The task: among 11 point defects in crystals that contain selenium, find a crystal with a change in volume per atom of 1.1 %, within 0.1 %. Quantum ESPRESSO with PBEsol calculates one candidate after another. We know the distance to the site's neighbours of each candidate from earlier calculations, and the table shows these values.

| candidate | crystal structure | defect | mean distance to neighbours (Å) |
|---|---|---|---|
| SrMgSe2 | R-3m | Rb-doped, −1.5% biaxial strain in the (0001) plane, cell of 28 atoms | 3.17 |
| Mg2Cd4TeSe5 | P3m1 | Be-doped, cell of 48 atoms | 2.38 |
| Cd2HgSeS2 | P3m1 | In-doped, cell of 24 atoms | 2.59 |
| NbTl3Se2S2 | Fmm2 | 12.5% P, −2.4% biaxial strain in the (001) plane | 2.38 |
| Fe5CuSe6 | P-3m1 | 16.7% P | 2.35 |
| Y2HSe2I | Pmm2 | S-doped, cell of 24 atoms | 2.90 |
| Sn3Te2Se | P-3m1 | Cl-doped, cell of 24 atoms | 3.05 |
| MgCd4Se4S | Imm2 | 25% As | 2.63 |
| Cd2SeS | R3m | Br-doped, +0.5% biaxial strain in the (0001) plane, cell of 28 atoms | 2.87 |
| ScInSe3 | P6_3/mmc | 16.7% Cl | 2.46 |
| RbKSe3 | P1 | As-doped, cell of 30 atoms | 2.41 |

The choice follows a trend from earlier results for point defects in crystals that contain selenium: those with a larger distance to the site's neighbours mostly have a larger change in volume per atom.

The first candidate, ScInSe3 with 16.7% Cl, gives -2.0 %.

This is too low, so the next candidate has a larger distance to the site's neighbours: S-doped Y2HSe2I, with 2.90 Å. It gives -0.9 %.

The value falls short, so the search moves to a larger distance to the site's neighbours. Rb-doped SrMgSe2, at 3.17 Å, returns 1.1 %.

With this result, the search has found the crystal it needs.